For Ga3InN4 (Cm), which biaxial strain in the (100) plane brings the strain normal to the plane to 1.859 %, within 0.200 %? We calculate it with PBEsol, using ABINIT. Any run has to use one of -3, -1.5, +1.5 and +3 %. Settings in between are not available.

The first run, at +1.5 %, gives -0.853 %. We are too low at the moment. We know that a crystal that is stretched in a plane usually gets thinner across it. That points to -3 %, which gives 1.723 %. That lands within the tolerance around the target 1.859 %, and we stop.